Which of 9 crystals that contain nitrogen has a band gap of 4.093 eV, within 0.100 eV? The band gap is calculated with PW91 in Quantum ESPRESSO, one candidate at a time. All structures used here come from an earlier relaxation with PBEsol. Below, the candidates are listed with their known mean atomic masses.

<table>
<tr><th>candidate</th><th>mean atomic mass (u)</th></tr>
<tr><td>ZrHf2TiN4 (Cmmm)</td><td>69.0</td></tr>
<tr><td>HfSi2N4 (I-42d)</td><td>41.5</td></tr>
<tr><td>ScAlN2 (P3m1)</td><td>25.0</td></tr>
<tr><td>ZrHfNbN3 (Imm2)</td><td>67.4</td></tr>
<tr><td>Y5InN6 (C2/m)</td><td>53.6</td></tr>
<tr><td>MoN (wurtzite)</td><td>55.0</td></tr>
<tr><td>Si3N4 (I-43d)</td><td>20.0</td></tr>
<tr><td>ScInN2 (R3m)</td><td>46.9</td></tr>
<tr><td>Y2Sc2InN5 (I4mm)</td><td>45.3</td></tr>
</table>

The choice is guided by a trend seen earlier for crystals that contain nitrogen. Those with a higher mean atomic mass mostly show a smaller band gap.

1. The first candidate is HfSi2N4, with a band gap of 3.240 eV.
2. The value falls short, so the next choice is ScAlN2, with a lower mean atomic mass of 25.0 u. It comes out at 3.294 eV.
3. That is below the target, so the next candidate has a lower mean atomic mass: Si3N4, at 20.0 u. It gives 4.133 eV.

Since this lies within the tolerance, the search ends with this crystal.